At which pressure does the lattice parameter c of ZrHfO4 (Pmmn) reach 10.1543 Å, within 0.0070 Å? PET-OMAD-S+D3(BJ) calculations in UPET are used to find out. No settings other than 0, 1.5, 3 and 4.5 GPa can be run.

The search begins at 3 GPa, with a result of 10.1664 Å. The value so far is too high. Since pressure usually shortens the lattice parameters, the next run uses 4.5 GPa, which gives 10.1334 Å. The search ends without a match. The results at 3 GPa and 4.5 GPa, which are neighbours among the available settings, bracket 10.1543 Å, yet both fall outside the tolerance. 3 GPa comes closest, at 10.1664 Å. Linear interpolation puts the target near 3.6 GPa.